The aim here is to find the biaxial strain in the (010) plane for which CdSn5S6 (Pm) has a density of 4.85 g/cm³, to within 0.01 g/cm³. Calculations were carried out with the unnamed code at the rVV10 level. Runs are available at -1.5, -0.75, 0, +0.75 and +1.5 % and at no other settings.

The first run, at 0 %, gives 4.95 g/cm³.

The current value is too high. As stretching a crystal usually lowers its density, the appropriate next setting is +1.5 %, and this yields 4.84 g/cm³.

This meets the target within the tolerance, and the search is therefore complete.

Interpolation between the calculated points suggests that exactly 4.85 g/cm³ corresponds to approximately +1.364 %.